G0W0@r2SCAN calculations in VASP are used to find the biaxial strain in the (001) plane at which the minimum direct gap of Ta2O5 (C2/c) equals 4.799 eV to within 0.010 eV. All calculations start from structures previously relaxed with HSE06. Runs are available at 0, +0.5, +1 and +1.5 % and at no other settings.

Starting at 0 %, we get a result of 4.926 eV. With the first run at a limit of the range and its value too high, the remaining choices all lie on one side. The run at +0.5 % yields 4.861 eV. Fitting a straight line through the last two runs, we expect the target near +0.98 %. The closest setting available is +1 %, and there the result is 4.805 eV. With 4.805 eV at +1 %, the target is met, and the search ends after three runs.

The following table gathers the runs described above, kept in the order in which they were done.

| strain (%) | minimum direct gap (eV) |
|---|---|
| 0 | 4.926 |
| 0.5 | 4.861 |
| 1 | 4.805 |